**Setting the volume per atom of Ba3Ti2SnO9 (Cmm2) through the strain along [010] under uniaxial stress**

The question is at which strain along [010] under uniaxial stress the volume per atom of Ba3Ti2SnO9 (Cmm2) reaches 13.922 Å³, within 0.010 Å³. I answer it with SevenNet-l3i5 calculations in SevenNet 0.13.0. Keep in mind that the setup allows -1.2, 0, +1.2 and +2.4 % and nothing else.

Starting at 0 %, I get a value of 13.845 Å³. The value so far is too low. Since stretching a crystal usually gives it more volume, I move to +2.4 %, which gives 13.993 Å³. From the last two runs, a linear estimate gives about +1.2 %. The nearest available setting is +1.2 %, and there I get 13.916 Å³. It falls within the tolerance, which ends the search after three runs.